### Screening of crystals that contain lanthanum for a target band gap

Which of 12 crystals that contain lanthanum has a band gap of 3.67 eV within 0.10 eV? To answer this, candidates were calculated one after another using AM05 as implemented in VASP. All calculations used structures that had been relaxed beforehand with r2SCAN. The mean atomic mass of each candidate is already known and is listed below.

| candidate | mean atomic mass (u) |
|---|---|
| La2In8Co (P4/mmm) | 114.12 |
| NaLaZr2O6 (Pmma) | 44.03 |
| La3NbO7 (Cmcm) | 56.51 |
| LaYV2O8 (I-4) | 38.14 |
| La2CdSiO6 (R-3) | 51.43 |
| La2TiAlSe6 (Fm-3m) | 82.65 |
| Ca2LaTaO6 (C2/m) | 49.60 |
| La2ScAlO6 (P4/mmm) | 44.58 |
| La2MgSiO6 (R-3) | 42.62 |
| La2YAlO6 (P4/mmm) | 48.97 |
| La2TiO5 (Pnma) | 50.71 |
| La2In8Ir (P4/mmm) | 126.24 |

For crystals that contain lanthanum, earlier calculations indicate that the band gap is mostly smaller where the mean atomic mass is higher. This relation informed the order in which candidates were examined.

We began with La2In8Ir, obtaining a band gap of 0.00 eV. Being below the target, this result points to a lower mean atomic mass. La3NbO7, with 56.51 u, was therefore calculated next and gives 2.90 eV. Since the result is too low, a candidate with a lower mean atomic mass was selected, namely NaLaZr2O6 (44.03 u), which gives 3.61 eV. This crystal meets the requirement, and no further candidates were examined.